The question here is which biaxial strain in its plane sets the ionisation energy of GeS (single layer) to 5.63 eV, within 0.01 eV, and we answer it with HSE06@PBE calculations in GPAW. Before these calculations, the crystal structures are relaxed with PBE. Only the settings -2, -1, 0, +1 and +2 % are open to calculation.

The search begins at 0 %, where the result is 5.43 eV.

To find the direction from a value that is too low, we add a run at +2 %, which yields 5.63 eV.

The result meets the target within the tolerance, and the search stops after two runs.